### Screening crystals with the rock-salt structure that contain carbon by shear modulus

Here the search runs over 8 crystals with the rock-salt structure that contain carbon. The aim is a shear modulus of 149.6 GPa, within 0.9 GPa, and each candidate is calculated separately with SevenNet-l3i5 in SevenNet. The table below lists the mean nearest-neighbour distance of each candidate, as known from earlier calculations.

```
candidate  mean nearest-neighbour distance (Å)
HfC                                     2.3253
InC                                     2.4210
NbC                                     2.2527
ZrC                                     2.3619
TiC                                     2.1676
SiC                                     2.0257
VC                                      2.0807
TaC                                     2.2407
```

The choice is guided by what earlier results show for crystals with the rock-salt structure that contain carbon: a larger mean nearest-neighbour distance usually comes with a lower shear modulus. We begin with VC and obtain 151.2 GPa. The result lies above the target. We therefore turn to a crystal with a larger mean nearest-neighbour distance, namely TiC (2.1676 Å), and obtain 167.3 GPa. Against expectation, TiC ends up further from the target. The mean nearest-neighbour distance is a guide, not a law, and the search continues. To bring the value down, we move to a larger mean nearest-neighbour distance and take NbC, at 2.2527 Å. The calculation gives 167.0 GPa. Since the value is too high, the next candidate is ZrC, with a larger mean nearest-neighbour distance of 2.3619 Å. Its result is 149.8 GPa. This crystal is therefore the one we were looking for.